For NaF (rock salt), the aim is to locate the thickness of a film with (001) faces at which the minimum direct gap equals 5.540 eV within 0.008 eV. The runs below were done with PBE in Quantum ESPRESSO. Calculations for this entry are available only at 4.7, 7, 9.4 and 11.7 Å.

A first calculation at 4.7 Å returns 5.467 eV.

The opening run sat at the end of the available range and fell short of the target. Only one direction is left to try, so 9.4 Å follows, with a result of 5.593 eV.

The results at 4.7 Å and 9.4 Å enclose the target. The run at 7 Å, which lies between them, comes out at 5.539 eV.

This result lies within the tolerance, and the search ends.